### Pressure as a handle on the volume per atom of LaTaSe4 (Cmc2_1)

The question here is which pressure brings the volume per atom of LaTaSe4 (Cmc2_1) to 26.141 Å³, with a tolerance of 0.050 Å³. The runs were done with PBE in VASP 6.6.1. Keep in mind that runs can be done only at 0, 0.5, 1 and 1.5 GPa.

Our first run is at 0 GPa. It yields 26.782 Å³. The current result is too high. We know that pressure lowers the volume per atom, so we move to 1 GPa, and the value there is 26.136 Å³. That is within the tolerance, which ends the search after two runs.